# Identifying a crystal with a prescribed density of states near the Fermi level among crystals of space group R3m

The aim is to identify which of 12 crystals of space group R3m has a density of states near the Fermi level of 0.13 states/eV per atom, to within 0.02 states/eV per atom. The density of states near the Fermi level is calculated with PBE in CP2K, one candidate at a time. The following table lists the volume per atom of the candidates, taken from earlier calculations.

```
candidate   volume per atom (Å³)
TiNbSiC                    13.73
Ti4C3                      11.66
Ge3Pb                      28.73
SiGeSn2                    29.29
HfTiCN                     11.03
Ge2SnPb                    31.89
SiSn3                      32.60
Hg2BiBr                    40.26
InB4Sb5                    21.90
CaZrCu2Sn2                 22.12
V3IrO6                     20.85
HfCrNO                     10.53
```

As earlier results for crystals of space group R3m show, those with a larger volume per atom mostly have a lower density of states near the Fermi level, and this relationship informs the order in which candidates are examined.

The first candidate is CaZrCu2Sn2, with a density of states near the Fermi level of 0.20 states/eV per atom.

Since the result exceeds the target, the next candidate is chosen with a larger volume per atom. This is Ge3Pb, with a volume per atom of 28.73 Å³, and its calculation yields 0.16 states/eV per atom.

A linear estimate from the last two results puts the target near a volume per atom of 33.69 Å³. The closest remaining candidate is SiSn3 (32.60 Å³), which yields 0.08 states/eV per atom.

Drawing a straight line through the two most recent results, the target corresponds to a volume per atom of roughly 30.18 Å³. Among the candidates left, SiGeSn2, with 29.29 Å³, lies closest, and its calculation gives 0.18 states/eV per atom.

Linear estimation from the two latest results indicates a volume per atom of about 30.95 Å³. Of those remaining, Ge2SnPb (31.89 Å³) is the nearest, and it gives 0.12 states/eV per atom.

With this result, the crystal sought has been found, the target of 0.13 states/eV per atom having been met after five runs.